The goal is a volume per atom of 20.53 Å³ for Si3Ge (P2/m), give or take 0.03 Å³. The question is what biaxial strain in the (100) plane gets there. We use SevenNet-0 calculations in SevenNet 0.13.0 to find out. Runs were possible at a fixed set of settings only. These were -2.4, -1.6, -0.8 and 0 %.

The search begins at 0 %, with a result of 21.12 Å³. The search tries -1.6 % next and gets 20.70 Å³. The reason for this choice is simple. The value was too high, and stretching a crystal usually gives it more volume.

Fitting a straight line to the last two runs gives about -2.25 %. So the next run is at -2.4 %. It gives 20.51 Å³. The value is within the tolerance. No further runs are needed.